Among 9 crystals of four elements, one is sought whose band gap lies within 0.1 eV of 1.2 eV. Candidates are calculated one after the other, using HSE06@PBE in GPAW. All calculations start from structures that had been relaxed with r2SCAN. The mean atomic mass is available for all candidates before the search. The list follows.

| candidate | mean atomic mass (u) |
|---|---|
| AlGaInAs3 (Pm) | 72.72 |
| Mg4SiSnO8 (F-43m) | 26.57 |
| BaCaMg4P4 (P2/m) | 39.85 |
| Mg3Zn3Se4S2 (Pmn2_1) | 54.09 |
| MgGe2SnO7 (C2) | 36.39 |
| CdPbTeSe (R3m) | 131.55 |
| MgZn4CdTe6 (Cm) | 96.99 |
| LaTaPb2O6 (C2/m) | 83.03 |
| Al4Ga2As3P3 (Pm) | 47.09 |

Among crystals of four elements, those with a higher mean atomic mass mostly have a smaller band gap. The search uses this as a guide.

The first run is for BaCaMg4P4. Its band gap is 2.0 eV.

The result is above the target. The next candidate should have a higher mean atomic mass. Al4Ga2As3P3, at 47.09 u, gives 2.0 eV.

Above the target. The search turns to AlGaInAs3, whose mean atomic mass is 72.72 u, a higher value. Its result is 1.2 eV.

This crystal is the one sought. The search ends.